Target: a density of 1.71 g/cm³ for NaCl (rock salt), within 0.03 g/cm³. The share of Cl replaced by H is varied in PBE runs with Quantum ESPRESSO. Calculations can be done at 0, 25, 50, 75 and 100 % and at no other settings.

First run at 25 %: 1.89 g/cm³. That is too high, and one run does not show which way to go, so a second run follows at 50 %: 1.70 g/cm³. This meets the target of 1.71 g/cm³ within tolerance, and no further runs are needed.